We want the strain along [100] under uniaxial stress that brings the volume per atom of SiGeO4 (P2_1) to 15.17 Å³, with a tolerance of 0.04 Å³. To find it, we run calculations with PBEsol in VASP 6.6.1 at several settings. For this exercise, a calculation can be done at -3, -1.5, 0, +1.5 and +3 %, but not in between or beyond these values.

Run one is at 0 % and yields 14.77 Å³. With the result too low, we use a piece of physics: stretching a crystal usually gives it more volume. That puts the next setting at +3 %, and the calculation gives 15.18 Å³.

The result falls within the tolerance, so the search is finished after two runs. Interpolated between the calculated points, the exact value of 15.17 Å³ falls near +2.93 %.